We're searching for the strain along [1-100] under uniaxial stress that gives Zn2CdS3 (P3m1) a volume per atom of 21.441 Å³, plus or minus 0.020 Å³, by running TPSS in VASP 6.6.1 at several settings. We can only run the calculation at a fixed set of settings, namely -3.6, -2.4, -1.2 and 0 %.

The first run, at 0 %, gives 21.739 Å³. The value so far is too high. We know that stretching a crystal usually gives it more volume, so the next setting should lie on the side that corrects this. That points to −2.4 %, which gives 21.539 Å³. If we draw a straight line through the last two runs, it reaches the target at about −3.6 %. The nearest setting we can use is −3.6 %, and that gives 21.439 Å³. That is within the tolerance, so the search ends here, after three runs.